Among 11 films that contain arsenic, one with a work function of 4.56 eV, within 0.07 eV, was sought. Candidates were calculated one after another with r2SCAN, using the unnamed code.

Values of mean nearest-neighbour distance from earlier calculations were available for all candidates and are given below.

```
candidate,crystal structure,film,mean nearest-neighbour distance (Å)
GaIn4Bi3As2(100),I-4m2,6.9 Å,2.7336
Nb3Si3SnAs2(100),–,"10 Å, Sn at the surface",2.5896
In2AgAsSe2(100),I-4m2,10.7 Å,2.5997
SrPtAs(11-20),P6_3/mmc,10.7 Å,2.6653
ScPd7As2(100),I4/mmm,4.0 Å,2.4999
LaAs(110),rock salt,19.7 Å,3.0331
CuSiAsS(11-20),R3m,5.6 Å,2.2116
NiAs(11-20),NiAs type,7.3 Å,2.3258
Sc6As2S(010),C2/m,5.6 Å,2.6225
Nb2AsP(010),Imm2,11.9 Å,2.5301
BaHfAs2(11-20),R-3m,6.0 Å,2.7885
```

Earlier results for films that contain arsenic showed that those with a larger mean nearest-neighbour distance mostly had a smaller work function, and this guided the choice of candidates.

The calculation for Sc6As2S(010), the starting candidate, gave 3.42 eV. Since the value fell short of the target, the next candidate was CuSiAsS(11-20), with a smaller mean nearest-neighbour distance of 2.2116 Å. Its result was 5.37 eV. A linear estimate from the last two results placed the target near a mean nearest-neighbour distance of 2.3823 Å. The closest candidate left was NiAs(11-20), with 2.3258 Å, which gave 5.08 eV. Drawing a straight line through the previous two results pointed to a mean nearest-neighbour distance of about 2.5306 Å. Among those left, Nb2AsP(010) (2.5301 Å) was closest. Its result was 4.58 eV. This crystal matched the target of 4.56 eV, and the search was ended after four runs.